Among 11 films with (100) faces that contain carbon, a crystal with an ionisation energy of 4.936 eV, within 0.060 eV, was sought by calculating the ionisation energy of one candidate after another with PBEsol in GPAW 26.7.0.

Values of the mean nearest-neighbour distance from earlier calculations are available for all candidates and are given in the table.

```json
[
  {"candidate": "CsCNO(100)", "crystal structure": "Pnma", "film": "3.9 Å", "mean nearest-neighbour distance (Å)": 1.6421},
  {"candidate": "SiC(100)", "crystal structure": "Ama2", "film": "8.6 Å", "mean nearest-neighbour distance (Å)": 1.7262},
  {"candidate": "Si5Ge2C3(100)", "crystal structure": "C2", "film": "15.3 Å", "mean nearest-neighbour distance (Å)": 2.0142},
  {"candidate": "Si5Ge3C2(100)", "crystal structure": "Imm2", "film": "3.5 Å", "mean nearest-neighbour distance (Å)": 2.0194},
  {"candidate": "Si2CN4(100)", "crystal structure": "Aea2", "film": "13.8 Å", "mean nearest-neighbour distance (Å)": 1.4895},
  {"candidate": "Si2GeC(100)", "crystal structure": "Pmn2_1", "film": "6.5 Å", "mean nearest-neighbour distance (Å)": 1.9818},
  {"candidate": "KC(100)", "crystal structure": "Immm", "film": "4.7 Å", "mean nearest-neighbour distance (Å)": 2.0741},
  {"candidate": "Si2Ge2SnC(100)", "crystal structure": "Imm2", "film": "3.6 Å", "mean nearest-neighbour distance (Å)": 2.1348},
  {"candidate": "Nb2SeCO2(100)", "crystal structure": "P2_1", "film": "5.4 Å", "mean nearest-neighbour distance (Å)": 1.9700},
  {"candidate": "RbC2N3(100)", "crystal structure": "Pbcm", "film": "8.6 Å", "mean nearest-neighbour distance (Å)": 1.4862},
  {"candidate": "Si3C(100)", "crystal structure": "Pmn2_1", "film": "6.7 Å", "mean nearest-neighbour distance (Å)": 1.8462}
]
```

In earlier results for films with (100) faces that contain carbon, the ionisation energy mostly falls as the mean nearest-neighbour distance rises, and this relation guided which candidate came next.

The first candidate is Si2CN4(100), whose ionisation energy comes out as 6.626 eV.

Too high a value calls for a larger mean nearest-neighbour distance, so Nb2SeCO2(100), with 1.9700 Å, follows and gives 5.229 eV.

According to a linear estimate, the target corresponds to a mean nearest-neighbour distance of about 2.0708 Å. The candidate closest to this among those left is KC(100) (2.0741 Å), with a result of 3.629 eV.

A straight line through the last two results puts the target at a mean nearest-neighbour distance of about 1.9891 Å. Of the remaining candidates, Si2GeC(100) comes closest with 1.9818 Å, and it gives 4.963 eV.

This crystal is therefore the one that was sought, and the search ended there.